We determine the strain along [010] under uniaxial stress at which the uniaxial stress of TaNb2VO10 (Pm) reaches -4.792 GPa within 0.500 GPa, using PBE calculations in GPAW 26.7.0. Calculations are available only at the following settings: -2.4, -1.2, +1.2 and +2.4 %.

The first setting, -1.2 %, yields -2.470 GPa. The result so far is too high. Given that more stretching needs more tensile stress, -2.4 % is chosen next and yields -4.945 GPa. The target of -4.792 GPa is thus reached within tolerance after two runs.